### Search among crystals of two elements for a target product of resistivity and mean free path

This page records a search among 8 crystals of two elements for a product of resistivity and mean free path of 4.7 ×10⁻¹⁶ Ω m², within 0.2 ×10⁻¹⁶ Ω m². Each candidate is calculated in turn with PBE in VASP. For reference, volume per atom is listed below for all candidates, taken from calculations made earlier.

```
candidate   structure  volume per atom (Å³)
Al4Co            R-3m                14.815
LuGa3      Cu3Au type                18.778
LuPb2          I4/mmm                28.857
MnGa           P4/mmm                13.462
CoRu3      Cu3Au type                12.993
RhRu3            R-3m                13.871
NiMo        CsCl type                13.417
YCd3            Fm-3m                23.281
```

The candidates were chosen with the help of a trend seen in earlier results for crystals of two elements: where the volume per atom is larger, the product of resistivity and mean free path is mostly larger as well.

For Al4Co, the first candidate, a product of resistivity and mean free path of 8.4 ×10⁻¹⁶ Ω m² is calculated. With the result above the target, CoRu3 is calculated next, as its volume per atom of 12.993 Å³ is smaller. This yields 4.7 ×10⁻¹⁶ Ω m². This crystal is therefore the one that was sought, and the search ends after two runs.